We searched 8 crystals of space group Cm for one with a minimum direct gap of 0.47 eV, within 0.10 eV, computing the minimum direct gap of each candidate in turn with WC in SIESTA 5.4.2. The mean nearest-neighbour distance of every candidate is available from earlier calculations and is collected here.

| candidate | mean nearest-neighbour distance (Å) |
|---|---|
| Nb2O5 | 1.9277 |
| ScAlIn2N4 | 2.0180 |
| TaNbAl2O8 | 1.8686 |
| Zn3CdO4 | 1.9932 |
| Ga3InO6 | 1.9004 |
| Ta2O5 | 1.9353 |
| Sc2SiGeO7 | 1.7600 |
| Cd7Te5SeS | 2.6804 |

Among crystals of space group Cm, a larger mean nearest-neighbour distance has mostly gone with a smaller minimum direct gap in earlier results, and this guides which candidate to try. The search began with TaNbAl2O8, with a result of 3.75 eV. The result exceeds the target, so the next choice was Cd7Te5SeS, with its larger mean nearest-neighbour distance of 2.6804 Å. It gives 0.52 eV. That is close enough to the target, 0.47 eV, and the search ends with this crystal after two runs.